This search uses PBE in VASP to find out at which strain along [11-20] under uniaxial stress the uniaxial stress of GaAlP2 (P3m1) comes to -1.1 GPa, within 0.2 GPa. The available settings are limited to -1.5, -0.75, +0.75 and +1.5 %.

First up is +0.75 %, giving 1.0 GPa. So far the result is too high, and more stretching needs more tensile stress. That points to -1.5 %, and the run there gives -2.0 GPa.

Drawing a straight line through the last two results puts the target near -0.83 %. We run the nearest available setting, -0.75 %, and get -1.0 GPa. This is close enough to -1.1 GPa, and the search ends.